Search among 14 point defects in crystals that contain oxygen for a defect formation energy of 10.25 eV, within 0.50 eV. Each defect formation energy is calculated separately, with r2SCAN in the unnamed plane-wave code. We start from known values. Earlier calculations give the following outward shift of the neighbours for the candidates:

\begin{tabular}{lrrr}
\hline
candidate & crystal structure & defect & mean outward shift of neighbours (Å) \\
\hline
Sr3GeO5 & P-43m & Ge vacancy, cell of 35 atoms & 0.3 \\
MoPbO4 & I4\_1/a & O vacancy, cell of 23 atoms & 0.2 \\
Hf2GeSnO8 & Immm & O vacancy (next to 1 Ge, 1 Hf and 1 Sn), cell of 35 atoms & 0.0 \\
ScZn3AlO6 & R3m & Al-on-Zn antisite (site 2 of 3), cell of 33 atoms & -0.2 \\
FeBO3 & R-3c & B-on-Fe antisite, cell of 40 atoms & -0.1 \\
Mg2ZnHgO4 & Amm2 & Zn-on-Hg antisite, cell of 32 atoms & -0.2 \\
Si3GeO8 & P2/m & O vacancy (site 2 of 4), cell of 47 atoms & 0.0 \\
ZnRh2O4 & spinel & Rh-on-Zn antisite, cell of 56 atoms & 0.1 \\
Ba3MgTaNbO9 & P3m1 & Ba vacancy (site 1 of 3), cell of 29 atoms & 0.0 \\
Ba2LuCu3O6 & P4/mmm & O vacancy (5-fold site), cell of 47 atoms & 0.0 \\
W4S3O5 & – & O vacancy (site 3 of 4), sheet, cell of 35 atoms & 0.0 \\
Ag5SnPbO6 & P312 & O vacancy, cell of 25 atoms & -0.1 \\
GaCuO2 & R-3m & Cu vacancy, cell of 27 atoms & 0.0 \\
GeSnO4 & Cmmm & Ge-on-Sn antisite, cell of 24 atoms & -0.1 \\
\hline
\end{tabular}

Earlier results for point defects in crystals that contain oxygen show a trend. Those with a larger outward shift of the neighbours mostly have a higher defect formation energy. This guides the choice.

For the Zn-on-Hg antisite in Mg2ZnHgO4, the first candidate, the calculation gives -2.90 eV.

Too low. Next comes a crystal with a larger outward shift of the neighbours, the Ge vacancy in Sr3GeO5 (0.3 Å). Result: 10.25 eV.

This crystal matches the target 10.25 eV. The search stops after two runs.